The aim here is to find the thickness of a film with (10-10) faces at which the band gap of ZnO (wurtzite) comes to 1.30 eV, within 0.02 eV. Each step is a PBE calculation run in VASP. Since calculations could be done at 5.7, 8.5, 11.4 and 14.2 Å only, the question must be answered among these values.

At 11.4 Å, the starting point, the result is 0.90 eV. We are below the target, but one result is not enough to fix the direction. A run at 5.7 Å gives 1.30 eV. The result is therefore acceptable and no further runs are needed.